Using UPET with PET-OMAD-S, runs at several values of the share of S replaced by Bi are made until the lattice parameter a of SnPb3S4 (P4/mmm) is within 0.0090 Å of 4.2022 Å. Runs are available only at the following settings: 0, 6.25, 12.5 and 25 %.

The first run, at 12.5 %, gives 4.1864 Å. Since the result lies below the target and one run says nothing about the trend, a second run is made at 25 %. It yields 4.2309 Å. The search ends without a match. Settings 12.5 % and 25 % are neighbours, and the target of 4.2022 Å falls between their results, yet both miss the tolerance. The nearer one is 12.5 %, which gives 4.1864 Å. Drawing a straight line between the two results puts 4.2022 Å at roughly 16.9 %.